### Which of the crystals that contain carbon has the wanted effective electron mass

Among 14 crystals that contain carbon, find one with an effective electron mass of 0.662 mₑ to within 0.040 mₑ. Each candidate needs its own PBEsol calculation in GPAW 26.7.0. We start from known values. Earlier calculations give the band gap listed here for each candidate.

```
candidate,structure,band gap (eV)
SiC2N4,Pn-3m,4.213
HfSi7C8,P3m1,0.856
Cs4AgRhC4,P-3m1,0.954
KCdHCO3,P-6m2,1.313
Ge5PbC6,P3m1,0.909
TiSiC2,P-4m2,0.364
Ag2CO3,P2_1/m,0.444
KAsCO,R3m,2.755
HfSi3C4,P-4m2,0.529
VTlC2,R3m,0.342
CaMnC2O6,R-3,2.075
K4PdPtC4,P-3m1,1.119
SiCO4,P321,5.741
Mg4CI4,I4/mmm,0.296
```

Earlier results for crystals that contain carbon show a pattern. Those with a larger band gap mostly have a larger effective electron mass. This guides our choice.

1. We begin with HfSi3C4. It gives 0.377 mₑ.
2. Too low. The next candidate should have a larger band gap. We take KCdHCO3 (1.313 eV), which gives 0.338 mₑ.
3. KCdHCO3 does not follow the rule of thumb. Its result is further from the target. Other things besides the band gap matter, so we press on. A larger band gap should bring the value up. So we try KAsCO, at 2.755 eV. The result is 0.659 mₑ.

The search ends here. This crystal is the one.